This section describes a search over 14 crystals of three elements. The target is a maximum zone-centre phonon frequency without LO shift of 765.1 cm⁻¹, with a tolerance of 10.0 cm⁻¹, and each maximum zone-centre phonon frequency without LO shift is computed with PET-OMat-S in UPET 0.3.1, one candidate at a time. The table below lists the mean atomic mass of each candidate, which is already known.

```
candidate          mean atomic mass (u)
Ta2CoCu (P4/mmm)                  121.1
Nb4Pt3P8 (P-4m2)                   80.3
BaCa2S3 (P-3m1)                    52.3
ZrSi3Ge4 (P3m1)                    58.2
FeNiP (Pm)                         48.5
Co5NiCu2 (P4/mmm)                  60.1
Fe2CuPd (P3m1)                     70.4
Au3Pd3Sn2 (R3m)                   143.4
Al6NiPt3 (P3m1)                    80.6
VNi2Si (Pmm2)                      49.1
Mo6Si2Ge (P-62m)                   78.3
MgTiO3 (R3c)                       24.0
TlFe3Se3 (P6_3/m)                  87.0
Ni2CuMo (P-6m2)                    69.2
```

In crystals of three elements, as earlier results show, the maximum zone-centre phonon frequency without LO shift mostly decreases as the mean atomic mass becomes higher. This served as our guide in the search.

The search begins with Al6NiPt3. Its maximum zone-centre phonon frequency without LO shift is 378.3 cm⁻¹. To bring the value up, we take MgTiO3, which has a lower mean atomic mass (24.0 u). This gives 766.2 cm⁻¹. This is the crystal we were looking for, so the search ends here.